Finding the biaxial strain in its plane that gives BiTeI (single layer) a target minimum direct gap

At which biaxial strain in its plane does BiTeI (single layer) attain a minimum direct gap of 2.12 eV, within 0.01 eV? r2SCAN calculations in GPAW address this. We considered exclusively the values -0.75, 0, +0.75 and +1.5 %.

We start at 0 % and obtain 2.18 eV. Above target after one run, the search continues at -0.75 %, with a result of 2.21 eV.

Next comes +1.5 %, the setting closest to the linear estimate of about +1.50 %. It gives 2.08 eV. Linear estimation from the last two points suggests about +0.81 %, so +0.75 % is run next, yielding 2.14 eV. Between the adjacent settings +0.75 % and +1.5 %, the results enclose the target of 2.12 eV. Neither lies within the tolerance, however. The best available setting is +0.75 %, giving 2.14 eV. A linear estimate puts the target at roughly +1.00 %.

The complete sequence of calculations is summarized in the following table, in order of execution.

| strain (%) | minimum direct gap (eV) |
|---|---|
| 0 | 2.18 |
| -0.75 | 2.21 |
| 1.5 | 2.08 |
| 0.75 | 2.14 |